The aim was to find which of 11 crystals that contain sodium had a band gap of 2.9 eV, within 0.1 eV. The band gap was calculated with r2SCAN in GPAW for one candidate at a time.

The table below gives the mean nearest-neighbour distance of every candidate, as known from previous calculations.

```
candidate            mean nearest-neighbour distance (Å)
NaBi2 (cubic Laves)                                 3.51
NaAsCO (R3m)                                        1.76
NaPb3 (Cu3Au type)                                  3.46
Na2HgO2 (I4/mmm)                                    2.12
NaSbF6 (Fm-3m)                                      1.93
K3NaH4 (Pmmm)                                       2.65
NaGe3 (Cu3Au type)                                  3.00
NaLaHfTiO6 (F-43m)                                  2.13
KNa2SbS4 (I-42m)                                    2.60
NaAu3Se2 (P-3m1)                                    2.66
Na2Se (Pn-3m)                                       2.71
```

For crystals that contain sodium, previous results indicated that the mean nearest-neighbour distance and the band gap mostly moved in opposite directions, those with a larger mean nearest-neighbour distance having a smaller band gap. This informed the selection. KNa2SbS4 was calculated first, and its band gap was found to be 2.5 eV. The value lay below the target, so the search moved to a smaller mean nearest-neighbour distance. For NaLaHfTiO6, with 2.13 Å, the calculation gave 2.9 eV. This crystal satisfied the requirement of 2.9 eV, and the search closed after two runs.